For GeNi2O4 (spinel), we search for the biaxial strain in the (001) plane that brings the density to 5.827 g/cm³, allowing a deviation of 0.009 g/cm³. All runs use PET-OMat-S in UPET. Only the following settings are available for runs: -1.6, -0.8, 0, +0.8 and +1.6 %.

The first run, at 0 %, gives 5.869 g/cm³. Here stretching a crystal usually lowers its density. With the value so far too high, that places the next run at +1.6 %, and the result there is 5.779 g/cm³. Drawing a straight line through the last two results, we expect the target near +0.75 %. We run at +0.8 %, the closest setting available, and obtain 5.823 g/cm³. Since this is within the tolerance, the search is finished after three runs.